**Search among crystals that contain aluminium for a target maximum zone-centre phonon frequency without LO shift**

Which of 15 crystals that contain aluminium has a maximum zone-centre phonon frequency without LO shift of 773.8 cm⁻¹, within 20.0 cm⁻¹? The maximum zone-centre phonon frequency without LO shift is calculated with SevenNet-0 in SevenNet 0.13.0, one candidate at a time.

Before starting, the mean atomic mass of each crystal is available, as follows.

```
candidate   structure  mean atomic mass (u)
AlB5Sb6            Cm                    68
Al2In3BP6          Cm                    50
Al6SbAs2P3         C2                    44
Al2FeCo        Pmc2_1                    42
Al5Co2Rh3        C2/m                    56
AlCuRh           Pmmm                    64
AlInO3            R3m                    38
Zn2Al3InO8       R-3m                    32
TaMnAlCo        F-43m                    80
Sc2AlN3         P-3m1                    26
SrZrAl2O6       I-42m                    33
AlIn3O6            R3                    47
Lu2AlBiO6        I4/m                    68
Al4NiAgRu2       R-3m                    60
Al3InO6            Cm                    29
```

Past results for crystals that contain aluminium: where the mean atomic mass is higher, the maximum zone-centre phonon frequency without LO shift is mostly lower. Choosing candidates on that basis.

Began with SrZrAl2O6 and got 740.2 cm⁻¹. That is below the target. Moved to a lower mean atomic mass with Al3InO6, at 29 u. Result: 775.2 cm⁻¹. Search finished with Al3InO6, at 775.2 cm⁻¹, after two runs.